A screen of crystals that contain indium for a chosen formation energy

Which of 9 crystals that contain indium has a formation energy of -0.5545 eV/atom, within 0.0600 eV/atom? We calculate the formation energy one candidate at a time with PBEsol in VASP. The table below gives the known mean atomic mass of each candidate.

```
candidate   structure  mean atomic mass (u)
In8Sb4AsP3       P3m1                 98.34
TiIn3O6            R3                 48.83
In6SbAs4P          Cm                 95.11
La6AlInN2       Fm-3m                100.33
Ga2In3N5           Cm                 55.39
InCuSn2        P4/mmm                103.95
Rb2LiInCl6       R-3m                 50.54
In2Co3O2         R-3m                 62.63
GaIn6As6P         R3m                 88.51
```

Earlier results give us a hint for crystals that contain indium. Those whose mean atomic mass is higher mostly have a formation energy that is higher, so we pick candidates with that in mind.

First up is In6SbAs4P. Its formation energy is -0.1562 eV/atom. Too high. We move to In2Co3O2, whose mean atomic mass is lower at 62.63 u, and get -0.5520 eV/atom. That matches the target of -0.5545 eV/atom, so this is the crystal we were looking for, found after two runs.